Question: which of the 15 crystals that contain hafnium has a minimum direct gap of 2.915 eV, within 0.100 eV? I calculate the minimum direct gap with r2SCAN in GPAW 26.7.0, one candidate at a time.

For each candidate the formation energy is already known from earlier calculations, as follows.

| candidate | formation energy (eV/atom) |
|---|---|
| HfSnS4 (Imma) | -1.121 |
| HfZnAu2S4 (I-42m) | -0.712 |
| Hf4SiGeSn2O16 (P-4m2) | -2.812 |
| Hf2GeSnO8 (P2) | -2.713 |
| Ba2ZrHfO6 (Fm-3m) | -3.616 |
| HfSnPb2O6 (C2/m) | -2.177 |
| Hf3Ti3N4O6 (Cm) | -2.751 |
| KHf2BiO6 (Amm2) | -2.877 |
| Hf2SnPbO6 (Amm2) | -2.704 |
| HfGeO4 (P2_1/c) | -2.711 |
| HfC (zinc blende) | -0.496 |
| Sr2HfTiO6 (Pmm2) | -3.507 |
| BaCaZrHfO6 (I-4) | -3.567 |
| HfSiO4 (I4_1/amd) | -3.409 |
| ZrHfS4 (I-4m2) | -1.731 |

In earlier results for crystals that contain hafnium, formation energies and minimum direct gaps mostly move in opposite directions, a higher formation energy with a smaller minimum direct gap. That guides which candidate I try.

For HfSiO4, the first candidate, the minimum direct gap is 6.288 eV.

That is above the target. I move to a higher formation energy and take HfZnAu2S4 (-0.712 eV/atom), which gives 1.514 eV.

Linear estimate: a formation energy of about -1.503 eV/atom. Among the remaining crystals ZrHfS4 comes closest at -1.731 eV/atom. It gives 1.272 eV.

For ZrHfS4 the value went the wrong way despite its formation energy, so the rule of thumb does not hold every time. The search continues. Since the value is too low, I pick Hf4SiGeSn2O16, whose formation energy is lower at -2.812 eV/atom. Result: 4.030 eV.

Taking the last two results as a straight line, the target lies at a formation energy near -2.375 eV/atom, so I calculate HfSnPb2O6 (-2.177 eV/atom) next: 2.874 eV.

This is the crystal sought. Search finished after five runs.